This search goes through 12 crystals of space group P2/m that contain arsenic until one reaches a formation energy of -0.4819 eV/atom within 0.0200 eV/atom. Calculations use PET-OMat-S in UPET 0.3.1, one candidate at a time.

The table lists the mean nearest-neighbour distance of each candidate, taken from earlier calculations.

| candidate | mean nearest-neighbour distance (Å) |
|---|---|
| Fe3NiAs8 | 2.36 |
| TaNbAs4 | 2.64 |
| GaAlAs2 | 2.50 |
| NbMoAs4 | 2.60 |
| Cr3FeAs4 | 2.49 |
| CrMoAs4 | 2.51 |
| OsAsP | 2.41 |
| Cr3RuAs4 | 2.53 |
| BaNiPdAs2 | 2.63 |
| NaScZn4As4 | 2.58 |
| BaCaMg4As4 | 2.79 |
| Cr3CoAs4 | 2.47 |

In earlier results for crystals of space group P2/m that contain arsenic, the formation energy is mostly lower where the mean nearest-neighbour distance is larger. The search relies on this within these crystals. Starting with BaNiPdAs2, we obtain a formation energy of -0.6809 eV/atom. Below the target, so the search turns to a smaller mean nearest-neighbour distance. Cr3RuAs4, at 2.53 Å, yields -0.1414 eV/atom. A straight line through the two latest results suggests a mean nearest-neighbour distance of about 2.59 Å. The next run is for NaScZn4As4, at 2.58 Å, and gives -0.4731 eV/atom. This is the crystal the search was looking for.